**Screening of crystals of three elements for a target value of density**

A crystal with a density of 13.1 g/cm³, within a tolerance of 0.4 g/cm³, is sought among 11 crystals of three elements. Calculations are performed one crystal at a time, with MACE-MPA-0 in MACE 0.3.16. The candidates and their previously known mean atomic masses are as follows.

```
candidate  structure  mean atomic mass (u)
InMo4S8        F-43m                 58.08
CoNi2Pt         Pmmm                 92.85
LaInAg2      Heusler                117.37
KIn9Ni2       P6/mmm                 99.16
Cd2SeS            Cm                 83.96
HfWSi           I4mm                130.14
Ti5NbO10        Amm2                 30.76
LaCrGe2         Cmcm                 84.04
Ta6C2N          P312                124.86
TiIrSi2       Pmc2_1                 74.06
Li2IBr        P4/mmm                 55.17
```

The choice of candidates is guided by earlier results for crystals of three elements, in which a higher mean atomic mass mostly goes with a higher density.

A first calculation for Ti5NbO10 gave a density of 4.3 g/cm³. Being below the target, the result points to a higher mean atomic mass. For KIn9Ni2 (mean atomic mass 99.16 u), the calculation gave 6.6 g/cm³. As the last result is too low, HfWSi, with a higher mean atomic mass (130.14 u), was calculated next and gave 13.1 g/cm³. This crystal reproduces 13.1 g/cm³ within the tolerance and is therefore the one that was looked for.